**The volume per atom of La2ScInO6 (P2_1/c) as a function of pressure, with a search for a target value**

The question is which pressure brings the volume per atom of La2ScInO6 (P2_1/c) to 13.252 Å³ within 0.040 Å³. I calculate this with PET-OMAD-S in UPET. I can give results for 0, 3, 6 and 9 GPa only, since these are the settings at which runs are possible.

The run at 0 GPa comes first and gives 13.756 Å³. The last result was too high. Since pressure lowers the volume per atom, the target lies toward 6 GPa, and that run gave 13.245 Å³. This falls within the tolerance, so I ended the search.